# Which of the crystals that contain cadmium meets a target Debye temperature

Among 11 crystals that contain cadmium, one with a Debye temperature of 191.47 K, within 5.00 K, is sought. Each candidate gets a separate PET-MAD-S 1.6 calculation in UPET.

From earlier calculations, the candidates have the following mean nearest-neighbour distances:

```
candidate    structure  mean nearest-neighbour distance (Å)
Cd4TeS3           P3m1                                 2.58
ZnCd3Te4            Pm                                 2.74
CdZnS2           P-4m2                                 2.40
MgCdHg2Te4        Pmm2                                 2.82
Zn2Cd2Te3Se        R3m                                 2.63
Cd4HgTe5          P3m1                                 2.84
Cd4HgTe4Se          P1                                 2.76
Mg2CdAg3         P-3m1                                 2.85
CdPdP4              Pc                                 2.29
LaCd         CsCl type                                 3.39
Mg2Cd2Te3Se        R3m                                 2.73
```

Earlier results for crystals that contain cadmium show that a larger mean nearest-neighbour distance mostly goes with a lower Debye temperature. This guides the choice.

Candidate one is CdZnS2, at 267.59 K. The value exceeds the target, which points to a larger mean nearest-neighbour distance. Cd4HgTe4Se, with 2.76 Å, gives 150.73 K. Drawing a straight line through the two latest points gives a mean nearest-neighbour distance near 2.63 Å, so Zn2Cd2Te3Se (2.63 Å) is next. It gives 191.80 K. With this result, the crystal sought is found after three runs.